### Crystals that contain tellurium: looking for a chosen band gap

The aim is a crystal with a band gap of 4.05 eV, within 0.08 eV, chosen from 12 crystals that contain tellurium. Candidates are calculated one by one with mBJ in VASP. For the structures I relied on a prior relaxation with PBEsol, a separate method from the one behind these numbers. The table below lists the mean atomic mass of each candidate, which is already known.

\begin{tabular}{lrr}
\hline
candidate & structure & mean atomic mass (u) \\
\hline
Mg6TeSeS4 & P3 & 40.05 \\
Ge4SnTe2Se3 & R3m & 90.13 \\
Zn4TeSe2S & Pmm2 & 72.39 \\
Fe2TeSeS2 & Pm & 63.73 \\
MgZn2TeSe2 & P3m1 & 73.43 \\
Pb2TeSe & Pmc2\_1 & 155.24 \\
SnPb4Te5 & C2/m & 158.55 \\
Ge4SnTe5 & Cm & 104.72 \\
Cd4Te2SeS & Amm2 & 101.98 \\
Ca4Te3Se & Pm-3m & 77.76 \\
Zn2HgTe3 & P3m1 & 119.02 \\
MgCd4Te3Se2 & I-4m2 & 101.47 \\
\hline
\end{tabular}

For crystals that contain tellurium, I know from earlier results that the band gap mostly falls as the mean atomic mass rises. Where I need a smaller band gap, I pick a candidate whose mean atomic mass is higher.

I start with Ca4Te3Se, whose band gap comes out at 2.15 eV. That is too low, so I turn to a crystal with a lower mean atomic mass: Mg6TeSeS4, at 40.05 u. It gives 4.07 eV. The result lies within the tolerance of the target, which makes this the crystal I wanted.